PbTe (rock salt): strain along [001] under uniaxial stress required for a specified density

Target: a density of 8.01 g/cm³ for PbTe (rock salt), within 0.01 g/cm³. Setting varied: strain along [001] under uniaxial stress. Each run is calculated with PBE in GPAW. Only the settings -1.5, -1, -0.5 and 0 % are supported for runs.

The initial run is made at 0 % and gives 7.90 g/cm³. −0.5 % is chosen next because the value is too low and stretching a crystal usually lowers its density. The calculation returns 7.93 g/cm³. The last two runs define a straight line that meets the target at about −1.83 %. The nearest possible setting, −1.5 %, yields 8.01 g/cm³. The result matches the target 8.01 g/cm³ within the tolerance, so no further runs are needed.